### Looking for a target formation energy among crystals that contain bismuth

Which of these 15 crystals that contain bismuth has a formation energy of -2.772 eV/atom, within 0.090 eV/atom? We'll check them one by one, using MACE-MPA-0 in MACE.

Each candidate has a known volume per atom from earlier calculations. They are listed below.

```
candidate           volume per atom (Å³)
NaBiO2 (C2/m)                       17.9
MgZnBi4O12 (Pm)                     14.1
NdBi2BrO4 (P4/mmm)                  18.6
GaBiSbAs (R3m)                      25.7
BiAsO4 (I4_1/a)                     13.2
SrMnPbBi (I4/mmm)                   30.1
LuBi (rock salt)                    29.9
LaBiTeO2 (I4mm)                     21.6
TiMnBiAs (P3m1)                     20.1
LaBiTe3 (Cmcm)                      35.1
ScAl2BiO6 (P-3m1)                   11.8
BaLaBi (I4/mmm)                     39.9
NaBiO3 (R-3)                        15.0
Be2GeSnBi4 (I-4)                    29.6
AlBiO3 (R32)                        12.5
```

In crystals that contain bismuth, earlier results link the two. A larger volume per atom mostly means a higher formation energy. We let that steer the choice. We start with LaBiTeO2. Its formation energy comes out at -2.078 eV/atom. The value is too high, so we move to a smaller volume per atom. We take NaBiO3 (15.0 Å³) and get -1.326 eV/atom. The rule of thumb didn't hold for NaBiO3. Its result is further from the target. The volume per atom alone doesn't decide it. We carry on. Since the value is above the target, a candidate with a smaller volume per atom follows: ScAl2BiO6, at 11.8 Å³. Result: -2.730 eV/atom. That is within the tolerance of the target. So we have found it, after three runs.